We want the transverse strain of Cd3HgTe4 (Pm) to come to -1.1 %, within 0.1 %, and ask which strain along [010] under uniaxial stress achieves this. The answer comes from optB88-vdW calculations in CP2K. We can carry out runs at -3, -1.5, +1.5 and +3 % and at no other settings.

At -1.5 %, the starting point, the result is 0.5 %. So far the value is too high. Physics gives a clear hint here: a crystal that is stretched in one direction usually shrinks across it. Following that hint, we move to +3 % and obtain -1.1 %. This meets the tolerance, and no further runs are needed.